## Uniaxial stress of TaNbCN (Cm) as a function of strain along [100] under uniaxial stress

At which strain along [100] under uniaxial stress does TaNbCN (Cm) attain a uniaxial stress of -4.731 GPa, to within 1.000 GPa? This was determined from optB88-vdW calculations performed with CP2K 2026.2. Calculations are available only at the following settings: -2.4, -1.2, +1.2 and +2.4 %.

An initial calculation at +1.2 % yields 4.761 GPa.

Because more stretching needs more tensile stress, a value that is too high indicates on which side the target lies. The next run was therefore made at -1.2 % and yielded -5.038 GPa.

The result is within the tolerance, so no further runs were required.

Interpolated between the runs, exactly -4.731 GPa would be attained at roughly -1.12 %.